Worked solution: a target change in volume per atom among point defects in crystals that contain selenium

I want to find, among 15 point defects in crystals that contain selenium, one with a change in volume per atom of −0.45 % within 0.09 %. Each candidate is calculated separately with r2SCAN+D4 in the unnamed code.

Earlier calculations give the distance to the site's neighbours of each candidate, as listed below.

```
candidate,crystal structure,defect,mean distance to neighbours (Å)
Ga3InSe3S,P3m1,"I-doped, cell of 32 atoms",2.7789
Ga2TeSe2,I4_1md,"Sb-doped, cell of 30 atoms",2.6263
CdSe,rock salt,"Mg-doped, cell of 54 atoms",2.7809
Sb2TeSe,P3m1,"Cl-doped, cell of 48 atoms",2.9485
BiSeO,I4/mmm,"P-doped, cell of 30 atoms",2.2052
Li2Se,antifluorite,"Cl-doped, cell of 48 atoms",2.7206
Zn7TeSe2S4,R3m,"Ga-doped, cell of 42 atoms",2.5465
Cd2TeSe,R3m,"Sb-doped, −1.2% biaxial strain in the (0001) plane, cell of 28 atoms",2.7430
Zn5CdTe3Se3,P3m1,"Bi-doped, cell of 36 atoms",2.6434
MgZn4Te2Se3,Cm,16.7% As,2.3960
Ga2Tl2TeSe3,R3m,8.33% Sb,2.6182
Cu3PSe4,Pmn2_1,"S-doped, cell of 32 atoms",2.2348
Ga3InSe4,P2_1/m,"Hg-doped, cell of 32 atoms",2.6250
BaAl2Se2S2,Cccm,"As-doped, cell of 28 atoms",2.4426
MgSe,zinc blende,"Bi-doped, cell of 54 atoms",2.7971
```

In earlier results for point defects in crystals that contain selenium, the change in volume per atom is mostly larger when the distance to the site's neighbours is larger. This tells me which candidate to try. The first candidate is Ga2Tl2TeSe3 with 8.33% Sb. Its change in volume per atom is −0.05 %. To bring the value down I need a smaller distance to the site's neighbours, so I calculate Ga-doped Zn7TeSe2S4 (2.5465 Å) and find 1.03 %. With Ga-doped Zn7TeSe2S4 I went further from the target, contrary to the rule of thumb. The distance to the site's neighbours alone does not decide the matter, and I go on. To bring the value down I need a smaller distance to the site's neighbours, so I calculate P-doped BiSeO (2.2052 Å) and find −0.48 %. This crystal is the answer, and I need no further candidates.